## Reaching a set strain normal to the plane in BaS (rock salt) by varying the biaxial strain in the (001) plane

Which biaxial strain in the (001) plane puts the strain normal to the plane of BaS (rock salt) at -0.6 %, within 0.1 %? Calculations with PBEsol in Quantum ESPRESSO settle it. Runs are only available at -2, -1, +1 and +2 %.

At -2 % the result is 0.7 %.

Since a crystal that is stretched in a plane usually gets thinner across it and the value so far is too high, +1 % is the next setting to try. It gives -0.3 %.

A straight line through the last two runs reaches the target at about +1.9 %. The nearest available setting is +2 %, which gives -0.6 %.

That meets the target: +2 % gives -0.6 %, against -0.6 %, after three runs.